The question now is at which pressure the density of SrCaHf2O6 (P4/mmm) reaches 7.26 g/cm³, to within 0.04 g/cm³. I answer it with PBE calculations in VASP. My calculations are limited to the following settings: 0, 3, 6 and 12 GPa.

Starting at 0 GPa, I find 6.89 g/cm³.

The value so far is too low. Since pressure raises the density, I move to 6 GPa, which gives 7.13 g/cm³.

The linear estimate from the last two runs is about 9.2 GPa. The nearest setting I can use is 12 GPa, and there I obtain 7.35 g/cm³.

I end the search without a match. Settings 6 GPa and 12 GPa bracket 7.26 g/cm³, yet both miss it by more than the tolerance. I report 12 GPa, the closer one, with 7.35 g/cm³, and note that linear interpolation puts the target near 9.5 GPa.